Calculations with PET-MAD-S 1.6 in UPET 0.3.1 are used to determine the biaxial strain in the (0001) plane at which Ba3Al3SiGe2 (R32) has a density of 4.29 g/cm³, within 0.01 g/cm³. Calculations are available only at 0, +1.5, +3 and +4.5 %, so the question can be answered only for these settings.

The search begins at 0 %, where the result is 4.38 g/cm³. As the result is too high and stretching a crystal usually lowers its density, the search moves to +1.5 %. That run gives 4.28 g/cm³. With this value inside the tolerance, no further runs are needed.